The question here is which of 8 crystals that contain tungsten has a density of states near the Fermi level of 0.21 states/eV per atom, within 0.01 states/eV per atom, where the density of states near the Fermi level is calculated with TPSS in VASP 6.6.1 one candidate at a time.

From previous calculations we already know the mean nearest-neighbour distance of each candidate. These values are listed here.

```
candidate  structure  mean nearest-neighbour distance (Å)
Ta2W3C2N3         Pm                                 2.20
VWGe2           Pmm2                                 2.59
KNbCdWO6       F-43m                                 2.14
TaW2Mo3       P4/mmm                                 2.74
KCaNbWO6       F-43m                                 2.15
WSi2C3          P3m1                                 1.91
WMoN2          P-3m1                                 2.19
K2WSnO6       P4/mmm                                 2.12
```

For crystals that contain tungsten, earlier results suggest that the mean nearest-neighbour distance and the density of states near the Fermi level mostly rise together, so those with a larger mean nearest-neighbour distance tend to have a higher density of states near the Fermi level. This guides the choice.

The search begins with K2WSnO6, at 0.09 states/eV per atom. Because the result is too low, we choose Ta2W3C2N3 next, whose mean nearest-neighbour distance of 2.20 Å is larger. Its value is 0.20 states/eV per atom. This crystal therefore fulfils the search, which ends after two runs.